# Steering the density of CoNi3Si8 (Pmmm) with the pressure

This search looks for the pressure that gives CoNi3Si8 (Pmmm) a density of 5.48 g/cm³, within 0.02 g/cm³. Each run is a calculation with LDA in CP2K 2026.2. Runs were possible at a fixed set of values, namely 0, 5, 10 and 15 GPa.

We start at 5 GPa. The result is 5.25 g/cm³.

A known effect guides the next step: pressure raises the density. The value so far is too low. So the search moves to 10 GPa. That run gives 5.37 g/cm³.

A linear estimate from the last two runs puts the target near 14.6 GPa. We run at 15 GPa, the nearest setting. The result is 5.49 g/cm³.

It lies within the tolerance of the target. No further run is needed.

All of the calculations described so far appear below. They are listed in the order they were run.

\begin{tabular}{lr}
\hline
pressure (GPa) & density (g/cm³) \\
\hline
5 & 5.25 \\
10 & 5.37 \\
15 & 5.49 \\
\hline
\end{tabular}